## Crystals that contain calcium: search for a set volume per atom

This search looked for a crystal among 15 crystals that contain calcium whose volume per atom came to 17.3 Å³ within 0.5 Å³, calculating each candidate in turn with PBE in VASP. Each candidate was listed with its mean atomic mass, which was known beforehand.

| candidate | structure | mean atomic mass (u) |
|---|---|---|
| CaAl2SiPb | P3m1 | 66 |
| CaZn2Si2 | Imm2 | 45 |
| Sr4Ca3Ni3 | P6_3mc | 65 |
| Ca2Hg2TeC | P-6 | 103 |
| Ca2Nb3Co8Ni6 | R-3m | 62 |
| BaCa7Zn4S12 | Pm | 44 |
| CaV2As2 | P-3m1 | 58 |
| Ca2CoNi2Ge2 | Pmma | 57 |
| Ca3Fe4Ge4 | I-42m | 58 |
| SrCaZrTiO6 | P4/n | 36 |
| BaCaZr2O6 | Amm2 | 46 |
| SrCaTiRuO6 | Pmmm | 37 |
| CaYCuAgO5 | P4mm | 42 |
| Ca2TaFeO6 | P4/mmm | 41 |
| CaPt6PbO8 | Pm-3 | 97 |

Among crystals that contain calcium, a higher mean atomic mass had mostly gone with a larger volume per atom in earlier results, and the candidates were chosen accordingly.

First, CaYCuAgO5 was calculated, giving 13.6 Å³. This was too low, so a crystal with a higher mean atomic mass came next: Ca2CoNi2Ge2, with 57 u. It gave 18.1 Å³. Since the value was above the target, the search moved to a lower mean atomic mass with BaCaZr2O6, at 46 u, which gave 14.8 Å³. After three runs, the search was closed with no crystal found. The guiding rule and the earlier results placed the mean atomic mass of the wanted crystal between 46 u and 57 u. No candidate left to try lay in this interval. The nearest value obtained was 18.1 Å³, for Ca2CoNi2Ge2.